To answer at which biaxial strain in the (100) plane the density of Al6FeMo (C2/m) reaches 4.451 g/cm³ within 0.020 g/cm³, runs with PBEsol in VASP 6.6.1 are carried out. Only the settings -2.4, -1.2, 0, +1.2 and +2.4 % were available for the runs.

First, +1.2 % is tried, giving 4.531 g/cm³. It is known that stretching a crystal usually lowers its density. With the present value too high, the next run therefore uses +2.4 %, which yields 4.460 g/cm³. Since this result is close enough to the target of 4.451 g/cm³, the search ends.